# MgSe (zinc blende): matching a target static permittivity by adjusting the share of Mg replaced by Ca

This search asks which share of Mg replaced by Ca gives MgSe (zinc blende) a static permittivity of 6.63, within 0.04. The calculations are done with PBEsol in the unnamed plane-wave code. Runs can be done at 0, 16.7, 66.7, 83.3 and 100 %, but not at any setting in between or beyond.

The first run, at 66.7 %, gives 6.83. The value is above the target, but one run alone cannot tell us which way to move. A second run at 16.7 % gives 7.22. A straight line through the last two runs reaches the target at about 92 %. The nearest available setting is 100 %, which gives 6.40. A linear estimate from the last two runs points to about 77 %. We use 83.3 %, the nearest setting we can run, and obtain 6.62. This result is close enough, so no further runs are needed.

For reference, here are all the runs in the order they were carried out.

| share replaced (%) | static relative permittivity |
|---|---|
| 66.7 | 6.83 |
| 16.7 | 7.22 |
| 100 | 6.40 |
| 83.3 | 6.62 |